We ask at which thickness of a film with (100) faces the electron affinity of Zn5Te2S3 (C2) reaches 4.06 eV, within 0.01 eV, and answer this with r2SCAN calculations in the unnamed code. The geometries were taken from an earlier relaxation with PBEsol. No settings other than 4.5, 8.9, 13.4 and 17.8 Å were considered in the runs.

Starting at 13.4 Å, the result is 4.04 eV. Being below the target, this result calls for a second run to fix the direction. At 8.9 Å, the value is 3.96 eV. The direction of that step was wrong. Trying 17.8 Å on the other side instead, the result is 4.07 eV. The value falls within the tolerance, and the search stops here, having used three runs.

The table below lists every run described above, in the order in which it was carried out.

| thickness (Å) | electron affinity (eV) |
|---|---|
| 13.4 | 4.04 |
| 8.9 | 3.96 |
| 17.8 | 4.07 |